### Setting the density of AgGaS2 (I-42d) through the share of S replaced by Se

This section determines, by calculation with PBEsol in VASP, the share of S replaced by Se that gives AgGaS2 (I-42d) a density of 5.1 g/cm³ to within 0.1 g/cm³. At settings other than 0, 25, 50, 75 and 100 %, no runs could be done.

The calculation at 75 % serves as a starting point and gives 5.6 g/cm³. As the value is too high and its dependence on the setting is not yet known, a second calculation is performed at 100 %. It yields 5.7 g/cm³. The step was in the wrong direction. Going to the opposite side, at 25 %, gives 5.1 g/cm³. Since this value satisfies the tolerance, the search terminates after three runs.